**Searching over the pressure for a wanted lattice parameter c of WSe2 (P6_3/mmc)**

At which pressure does the lattice parameter c of WSe2 (P6_3/mmc) reach 11.6606 Å, within 0.0200 Å? We answer this with calculations using GFN1-xTB in tblite. Only a fixed set of settings is available. These are 0, 1.5, 3 and 6 GPa.

We begin with 0 GPa. This gives 12.1186 Å. So far the result is too high. Since pressure usually shortens the lattice parameters, we move to 1.5 GPa. The result is 11.9393 Å. The last two runs give a linear estimate of about 3.8 GPa. The nearest available setting is 3 GPa. There we get 11.8172 Å. A linear estimate from the last two runs points to about 4.9 GPa. We take the nearest setting, 6 GPa. The result is 11.6516 Å. The run at 6 GPa gives 11.6516 Å. That is close enough to 11.6606 Å. We needed four runs in total.